Among 11 sheets that contain iodine, one with an electron affinity of 3.914 eV within 0.090 eV is sought. Candidates are calculated one after the other with r2SCAN+D3(BJ) using GPAW 26.7.0.

Previous calculations have established the band gap of each candidate. The table below presents these values.

| candidate | form | band gap (eV) |
|---|---|---|
| HgI2 | 5 layers | 1.7 |
| Mg3ICl5 | single layer | 5.9 |
| CdI2 | 3 layers | 2.8 |
| SbAsI6 | single layer | 2.3 |
| ZnI2 | single layer | 3.3 |
| Mg4I5Br3 | 2 layers | 4.4 |
| Cd2I3Cl | 3 layers | 2.5 |
| YSbI6 | 2 layers | 2.9 |
| BiIO | single layer | 1.9 |
| GeI2 | single layer | 2.4 |
| CuI | 5 layers | 2.1 |

The choice of candidates draws on earlier results for sheets that contain iodine, which indicate that a larger band gap mostly goes together with a smaller electron affinity. The search begins with Cd2I3Cl, for which the calculation gives 4.154 eV. To lower the result, a candidate with a larger band gap is selected, namely CdI2 (2.8 eV). It yields 3.851 eV. As this value is within the tolerance of the target, the search is concluded, and this crystal is the one sought.